Finding a target minimum direct gap among crystals that contain lead

Starting from 11 crystals that contain lead, candidates were calculated one by one with HSE06 in the unnamed plane-wave code to find one with a minimum direct gap of 1.896 eV, within 0.100 eV. All crystal structures came from an earlier relaxation with PBEsol.

Each candidate's mean atomic mass was known beforehand, as listed here.

| candidate | structure | mean atomic mass (u) |
|---|---|---|
| ZnPb6Se7 | R-3m | 133.0 |
| Cs2GePbCl6 | Fm-3m | 75.8 |
| PbTiO3 | cubic perovskite | 60.6 |
| ZnPb3Te2Se2 | R3m | 137.5 |
| ZrTiPb2O6 | Pmm2 | 64.9 |
| Cs2GePbI6 | Fm-3m | 130.7 |
| NbInPb2O6 | Amm2 | 71.8 |
| MgPbO3 | R3c | 55.9 |
| HfTiPb2O6 | Amm2 | 73.7 |
| BaTi2PbO6 | P4/mmm | 53.6 |
| Pb4Se3S | Pmmm | 137.2 |

Earlier results for crystals that contain lead showed that those with a higher mean atomic mass mostly had a smaller minimum direct gap. This guided the choice of candidates.

The first candidate was ZrTiPb2O6, with a minimum direct gap of 3.616 eV.

The result was above the target, and the next candidate was chosen with a higher mean atomic mass. This was Cs2GePbI6 (130.7 u), which gave 1.185 eV.

The value fell short of the target, so the search moved to a lower mean atomic mass, taking Cs2GePbCl6 (75.8 u). It gave 1.901 eV.

The search ended here, since this crystal was the one being looked for.